Finding the biaxial strain in the (001) plane at which Ga2AsP (Pmn2_1) reaches a chosen band gap

The aim here is to find the biaxial strain in the (001) plane at which the band gap of Ga2AsP (Pmn2_1) reaches 0.97 eV, within 0.02 eV. This is done with calculations using LDA+SOC in GPAW. For the relaxation of the crystal structures, r2SCAN was used, a different method from the one behind these values. Only a fixed set of settings is available for the runs, namely -2, -1, 0, +1 and +2 %.

The first run, at 0 %, gives 0.86 eV. This is too low, and one run alone does not show which way to go, so a second run is made at +1 %. It gives 0.77 eV. The last two results suggest, using a straight line, that the target lies at about -1.2 %. The run at -1 %, the nearest available setting, gives 0.91 eV. A linear estimate from the last two runs gives about -1.9 %. The next run is therefore made at -2 %, the nearest available setting, and gives 0.96 eV. This meets the target of 0.97 eV within the tolerance, and the search ends.